### Crystal selection by refractive index at 589 nm with excitons among crystals that contain titanium

This search determines which of 11 crystals that contain titanium reaches a refractive index at 589 nm with excitons of 2.32 within 0.03. The refractive index at 589 nm with excitons is obtained with HSE06+BSE in VASP, for one candidate per run. The geometries are those obtained from an earlier relaxation with HSE06.

Table: energy of the first bright exciton of each candidate, taken from earlier calculations.

```
candidate  structure  first bright exciton (eV)
TiGeO4         I-4m2                       3.75
BaTiO3           R3m                       3.95
TiSiO4         F-43m                       4.10
TiSnO4         I-4m2                       3.58
TiO2        I4_1/amd                       3.67
MgTiO3           R-3                       4.45
TiSiO4          P2_1                       4.02
TiO2           Fd-3m                       3.79
HfTiO4        I4_1md                       3.59
HfTiZn2O6         R3                       4.25
Zr2TiSnO8       C222                       4.09
```

In earlier results for crystals that contain titanium, crystals with a higher energy of the first bright exciton mostly had a lower refractive index at 589 nm with excitons, and this is used to direct the search.

Starting with TiSiO4 (P2_1), the calculation yields a refractive index at 589 nm with excitons of 1.73. Below target. Selecting a lower energy of the first bright exciton: TiSnO4, energy of the first bright exciton 3.58 eV, result 2.31. The value lies within the tolerance around the target of 2.32, so this crystal is the one sought.